**Choice of pressure to reach a specified minimum optical phonon frequency for Zr (hcp)**

The aim is to find the pressure at which the minimum optical phonon frequency of Zr (hcp) reaches 80.9 cm⁻¹, to within 0.5 cm⁻¹. This is answered with EAM calculations in LAMMPS 22 Jul 2025. Calculations can be run only at the following settings: 0, 1.5, 3 and 4.5 GPa.

At 0 GPa, the starting point, the result is 86.9 cm⁻¹. Next is 1.5 GPa, which gives 83.8 cm⁻¹. It was chosen because the first run, at an extreme of the range, gave a value above the target, so only one side of the range was left to search. A straight line through the last two runs reaches the target at about 2.9 GPa. The nearest available setting is 3 GPa, which gives 80.8 cm⁻¹. The result is within tolerance, which concludes the search.